The strain along [001] under uniaxial stress is sought at which the Fermi velocity of TiN (rock salt) reaches 7.375 ×10⁵ m/s, within 0.020 ×10⁵ m/s. This is answered by calculations with PBEsol in VASP. Calculations can be carried out at -3, -1.5, 0, +1.5 and +3 %, and at no other settings.

The first run is made at 0 %. It gives 7.320 ×10⁵ m/s. Too low a value is obtained. One run does not show the direction. A second run is therefore made at +3 %, with 7.101 ×10⁵ m/s.

The last change moved away from the target. So −3 % is tried instead. The result is 7.436 ×10⁵ m/s. The target is placed at about −1.9 % by a straight line through the last two runs. The run at −1.5 %, the nearest setting, gives 7.381 ×10⁵ m/s. With this, the tolerance is met after four runs. No further runs are made.